This search looks for the pressure at which the lattice parameter a of Co3RuSi8 (R-3m) comes to 3.77 Å, within 0.01 Å. Each run uses PBE in the unnamed plane-wave code. Only the values 0, 2.5, 5 and 7.5 GPa can be sampled in the calculations.

The search begins at 0 GPa, which gives 3.79 Å.

The value is too high at this point. We moved to 2.5 GPa, since pressure usually shortens the lattice parameters. The new value is 3.77 Å.

The result is within the tolerance, so the search stops. In total we made two runs.